Which biaxial strain in the (0001) plane gives MgI2 (CdI2 type) a density of 4.69 g/cm³, within 0.01 g/cm³? We find out by calculation with CHGNet 0.3.0+D3(BJ) in the chgnet package. Runs are available only at -1.2, 0, +1.2 and +2.4 %.

We begin at +1.2 %. The result is 4.59 g/cm³. So far the value is too low. We know that stretching a crystal usually lowers its density. The search therefore moves to -1.2 %. The result is 4.70 g/cm³. This meets the target within the tolerance. The search took two runs. An interpolation between runs places exactly 4.69 g/cm³ at about -0.98 %.